The target is a mean nearest-neighbour distance of 2.3642 Å for ZrC (rock salt), with a tolerance of 0.0010 Å. The setting varied is biaxial strain in the (001) plane, and each point is calculated with BLYP in VASP. Calculations are available only at 0, +0.75, +1.5 and +2.25 %.

Starting from 0 % gives 2.3824 Å.

Too high a value from the first run, made at the outermost setting, leaves one side to search. Running +1.5 % next yields 2.3649 Å. The tolerance is met, and the search concludes.